### Screening crystals of three elements for a set value of entropy at 298 K

Candidates from a set of 9 crystals of three elements are calculated in turn, with PBEsol in VASP, until one has an entropy at 298 K within 0.6 J/(K·mol of atoms) of 19.0 J/(K·mol of atoms). Earlier calculations provide the following mean nearest-neighbour distance for the candidates.

```
candidate,structure,mean nearest-neighbour distance (Å)
ZrHf3C4,Pm-3m,2.3108
GaBP2,P-4m2,2.1031
MgNiAs,half-Heusler,2.4774
Ca3Al2Si2,Immm,2.7619
Zn2BeSe3,I-4m2,2.3453
K4HCl3,Pm-3m,3.0838
HfTi2C3,I4/mmm,2.1378
GaAl3N4,I-42m,1.8999
Zr4CN3,Pm-3m,2.2915
```

Among crystals of three elements, a larger mean nearest-neighbour distance has mostly gone with a higher entropy at 298 K in earlier results. The choice of candidates follows this.

Zr4CN3 is calculated first and gives an entropy at 298 K of 17.8 J/(K·mol of atoms).

To raise the value, a candidate with a larger mean nearest-neighbour distance is taken: Zn2BeSe3, at 2.3453 Å. The result is 31.4 J/(K·mol of atoms).

A value above the target calls for a smaller mean nearest-neighbour distance. The choice is ZrHf3C4, whose mean nearest-neighbour distance is 2.3108 Å, and its result is 18.6 J/(K·mol of atoms).

This crystal fulfils the condition. The search ends after three runs.